Search among crystals that contain germanium for a specified band gap

This section describes a search among 14 crystals that contain germanium for a band gap of 1.3 eV (tolerance 0.1 eV). Candidates were calculated sequentially with HSE06@PBE in GPAW 26.7.0. Structural relaxation had been carried out with rev-vdW-DF2 before the present calculations. The table below lists the candidates together with their mean atomic mass, which is known in advance.

```
candidate         mean atomic mass (u)
Zn7GeO8 (Cm)                        41
Ge2Sn2TeS3 (Pm)                     76
Ge3SO6 (Cmcm)                       35
Ge2Sb2Te5 (P3m1)                   114
Ge3PbTeSe2S (Pm)                    93
GePbO2 (P4mm)                       78
Ge2SbAsS5 (P3m1)                    56
GeSnTeS (Pmc2_1)                    88
Ge4SeS3 (Pm)                        58
ZrGeTe4 (Cmc2_1)                   112
Ge2SeS (Amm2)                       64
GePbSeS (Pmn2_1)                    98
MgGeO2 (Cmc2_1)                     32
YGe2SbTe5 (P3m1)                   110
```

Among crystals that contain germanium, a higher mean atomic mass has in earlier results mostly gone with a smaller band gap. The selection of candidates was guided accordingly.

We began with ZrGeTe4, obtaining a band gap of 0.6 eV.

This is too low, so a crystal with a lower mean atomic mass was chosen next: Ge3PbTeSe2S, with a mean atomic mass of 93 u. It gives 0.3 eV.

The calculation for Ge3PbTeSe2S runs counter to the rule of thumb, indicating that factors other than the mean atomic mass also play a role. As the result falls short of the target, we turned to Ge2SeS, whose mean atomic mass is lower (64 u). The calculated value is 0.9 eV.

A straight line through the last two results puts the target at a mean atomic mass of about 45 u. Of the remaining candidates, Zn7GeO8 comes closest (41 u), and it gives 1.3 eV.

This crystal meets the requirement, and no further candidates were examined.